The aim is to find which of 11 films with (110) faces that contain antimony has a work function of 3.55 eV, within 0.06 eV. The work function is calculated for one candidate at a time, with r2SCAN in VASP. For each candidate, the mean nearest-neighbour distance is available from earlier calculations. The table that follows gives these values.

```
candidate     crystal structure                   film  mean nearest-neighbour distance (Å)
ZrCoSb(110)        half-Heusler                  6.5 Å                                2.533
YPtSb(110)         half-Heusler                  9.2 Å                                2.756
Al2SbN(110)                   –  9 Å, N at the surface                                2.153
NbFeSb(110)        half-Heusler                  6.2 Å                                2.475
ScNiSb(110)        half-Heusler                  6.4 Å                                2.547
BSb(110)            zinc blende                  5.5 Å                                2.250
SbO2(110)                  C2/c                 10.1 Å                                1.972
TaFeSb(110)        half-Heusler                 10.4 Å                                2.484
MgCuSb(110)        half-Heusler                  4.4 Å                                2.546
RhSb3(110)                 Im-3                 16.3 Å                                2.596
ZnSnSb2(110)              I-42d                  6.7 Å                                2.684
```

Earlier results for films with (110) faces that contain antimony show that those with a larger mean nearest-neighbour distance mostly have a smaller work function. This guides the choice of candidates. MgCuSb(110) is calculated first. The result is 3.73 eV. Since the result lies above the target, a crystal with a larger mean nearest-neighbour distance is taken next: ScNiSb(110), at 2.547 Å, which gives 3.95 eV. The result for ScNiSb(110) moved away from the target, against the rule of thumb. The mean nearest-neighbour distance is therefore not all that counts. Since the result is too high, ZnSnSb2(110) is chosen next for its larger mean nearest-neighbour distance of 2.684 Å. It yields 4.75 eV. Contrary to expectation, ZnSnSb2(110) lies further from the target. This shows that the mean nearest-neighbour distance alone does not decide the outcome. Since the result is too high, YPtSb(110) is chosen next for its larger mean nearest-neighbour distance of 2.756 Å. It yields 3.57 eV. This value is within the tolerance. The search thus ends after four runs with this crystal.